This section traces a search for the biaxial strain in the (0001) plane at which the strain normal to the plane of GeSnSe2 (R-3m) equals 0.5 %, within 0.1 %, based on PET-OMAD-S calculations performed in UPET 0.3.1. No settings other than -1, -0.5, +0.5 and +1 % were considered in the runs.

At +0.5 %, the initial run returns −0.6 %.

The current value is too low, and the physics offers a clear guide here: a crystal that is stretched in a plane usually gets thinner across it. Following this, the search turns to −1 %, where the value is 1.0 %.

From a linear estimate based on the last two runs, the target should lie near −0.53 %. A run at the nearest available setting, −0.5 %, gives 0.5 %.

With the result now inside the tolerance, the search ends. It required three runs in all.